For NbCrN2 (P3m1), the aim is to locate the share of Nb replaced by Ta at which the density equals 8.47 g/cm³ within 0.20 g/cm³. The runs below were done with PBEsol in Quantum ESPRESSO. Calculations for this entry are available only at 0, 33.3, 66.7 and 100 %.

The first run, at 0 %, gives 6.30 g/cm³.

The opening run sat at the end of the available range and fell short of the target. Only one direction is left to try, so 66.7 % follows, with a result of 8.44 g/cm³. With this the result falls inside the tolerance, so no further runs are needed.